**A target formation energy among crystals that contain gallium**

I look for a formation energy of -0.40 eV/atom, within 0.03 eV/atom, among 12 crystals that contain gallium. The calculations are done with PBEsol in Quantum ESPRESSO 7.5, one crystal at a time.

The following table gives the mean atomic mass of the candidates, which is known beforehand.

<table>
<tr><th>candidate</th><th>structure</th><th>mean atomic mass (u)</th></tr>
<tr><td>Al4GaInP6</td><td>Cm</td><td>40</td></tr>
<tr><td>Al2Ga3InSb6</td><td>Cm</td><td>92</td></tr>
<tr><td>GaBPN</td><td>P3m1</td><td>31</td></tr>
<tr><td>Ga3As2P</td><td>I-4m2</td><td>65</td></tr>
<tr><td>Sr2GaAsN4</td><td>P4mm</td><td>47</td></tr>
<tr><td>GaB3SbAs3</td><td>R3m</td><td>56</td></tr>
<tr><td>Al2Ga3Bi2Sb3</td><td>R3m</td><td>105</td></tr>
<tr><td>Ga6Bi5Sb</td><td>Cm</td><td>132</td></tr>
<tr><td>SrGa4</td><td>I4/mmm</td><td>73</td></tr>
<tr><td>SrGaCO2</td><td>P4/mmm</td><td>40</td></tr>
<tr><td>GaSbP2</td><td>R3m</td><td>63</td></tr>
<tr><td>Ga2BN3</td><td>R3</td><td>32</td></tr>
</table>

I rely on a pattern seen earlier for crystals that contain gallium: those with a higher mean atomic mass mostly show a higher formation energy. My first choice is Ga3As2P, with a result of -0.34 eV/atom. That is too high, so I turn to a crystal with a lower mean atomic mass: GaB3SbAs3, at 56 u. It gives 0.18 eV/atom. The result for GaB3SbAs3 moved away from the target, against the rule of thumb, so the mean atomic mass is not all that matters. I carry on with the search. Since the value lies above the target, I choose a crystal with a lower mean atomic mass. This is Ga2BN3 (32 u), which gives -0.60 eV/atom. The result is too low. The next candidate should have a higher mean atomic mass, so I take Sr2GaAsN4, with 47 u, and obtain -0.41 eV/atom. That meets the target -0.40 eV/atom within the tolerance, so the search ends with this crystal.